**Finding the share of O replaced by Se at which Li2O (antifluorite) reaches a target bulk modulus**

We search for the share of O replaced by Se at which the bulk modulus of Li2O (antifluorite) equals 75 GPa within 5 GPa, using PBEsol in VASP. Runs can only be done at 0, 25, 75 and 100 %. Nothing in between is available.

The search begins at 25 %, with a result of 62 GPa. Too low so far, and one run alone gives no direction. At 75 %, the second run yields 41 GPa.

Wrong direction: the next setting is 0 %, on the opposite side, and it yields 85 GPa. The search ends without a setting inside the tolerance. 75 GPa falls between the results for 0 % and 25 %. Closest: 0 %, with 85 GPa. Interpolating linearly between the two gives roughly 11 %.